The question here is which biaxial strain in the (001) plane gives SiGe5Sn2 (I-42m) an in-plane stress of -1.7 GPa, within 0.2 GPa. It is answered by a series of PET-OMAD-S calculations in UPET 0.3.1. Calculations are available only at the settings -2, -1, +1 and +2 %.

The first run, at -1 %, gives -0.8 GPa. The value so far is too high. Since more stretching needs more tensile stress, the next run used -2 %, which gave -1.8 GPa. Since this value is within the tolerance of the target value, no further runs are needed. An interpolation between the calculated points places the exact value of -1.7 GPa at roughly -1.90 %.